### Screening crystals of space group R3m that contain tellurium for a given volume per atom

Using UPET with PET-MAD-S 1.6+D3(BJ), we calculate the volume per atom of one candidate at a time until one of the 10 crystals of space group R3m that contain tellurium comes within 0.300 Å³ of 34.633 Å³.

The mean atomic mass of all candidates is known beforehand and is given in the table.

| candidate | mean atomic mass (u) |
|---|---|
| ZnCd3TeS3 | 78.3 |
| LiGaTeS | 59.1 |
| BiSb3Te6 | 134.0 |
| Hg4Te3Se | 158.0 |
| Zn3Cd2Te4Se | 101.0 |
| GaBiTeSe2 | 112.8 |
| Bi3SbTe6 | 151.4 |
| Sb2Te2Se | 115.5 |
| BiSbTe2Se | 133.0 |
| Cd4Te3Se | 113.9 |

We can use what is known about crystals of space group R3m that contain tellurium. In earlier results, those with a higher mean atomic mass mostly had a larger volume per atom, and we choose the next candidate accordingly.

Our first calculation is for LiGaTeS, with a result of 24.480 Å³.

The result is below the target, so the next candidate should have a higher mean atomic mass. We take Bi3SbTe6, whose mean atomic mass is 151.4 u, and get 34.446 Å³.

So Bi3SbTe6 is the crystal we were looking for, with 34.446 Å³, found in two runs.